**Selecting, from crystals of space group I4/mcm, a crystal of given quasiparticle mass enhancement**

Among 9 crystals of space group I4/mcm, one with a quasiparticle mass enhancement of 1.14 within 0.03 is sought. Candidates are calculated one after the other with PBEsol+DMFT using w2dynamics. The calculations were performed on crystal structures that had first been relaxed with r2SCAN. The DMFT results are for the paramagnetic state at 600 K. Earlier calculations provide the maximum instantaneous d-shell moment for every candidate. These values are collected below.

```
candidate,max. instantaneous moment of a d shell (μB)
SrRuO3,1.845
CoPb2,1.479
Ti2Ni,1.675
CoSn2,1.392
CoGe2,1.378
Cr2B,1.910
Al2Ni,0.945
Zr2Ni,1.039
Mn2P,2.081
```

Among crystals of space group I4/mcm, a larger maximum instantaneous d-shell moment has generally been found to accompany a larger quasiparticle mass enhancement in earlier results. The selection of candidates is guided accordingly.

1. As the first candidate, CoPb2 is calculated, yielding a quasiparticle mass enhancement of 1.70.
2. To lower the result, a candidate with a smaller maximum instantaneous d-shell moment is selected, namely Zr2Ni (1.039 μB). It yields 1.05.
3. To raise the result, a candidate with a larger maximum instantaneous d-shell moment is selected, namely CoGe2 (1.378 μB). It yields 1.25.

Judging from the results and the rule that guided the search, the wanted crystal should have a maximum instantaneous d-shell moment between 1.039 μB and 1.378 μB. Since no untried candidate falls in this range, the search stops at this point. In all, three runs were made. The closest was Zr2Ni, at 1.05, compared with a target of 1.14.